Which strain along [010] under uniaxial stress gives Na4AgBr2F3 (Immm) the wanted transverse strain

Finding the strain along [010] under uniaxial stress at which the transverse strain of Na4AgBr2F3 (Immm) is 0.198 %, within 0.040 %, took several PET-MAD-S 1.6+D3(BJ) calculations in UPET, which I describe below. Runs are possible only at -2, -1, +1 and +2 %, so that is the set of settings to choose from.

My starting point was +1 %, and the result there was −0.185 %. The value so far was too low, and since a crystal that is stretched in one direction usually shrinks across it, the next setting had to lie on the side that corrects this. I chose −2 %, which gave 0.396 %. On a straight line through the previous two points the target falls at about −1.0 %. Taking the nearest setting, −1 %, gave 0.187 %. Since this lies within the tolerance, the search was complete after three runs.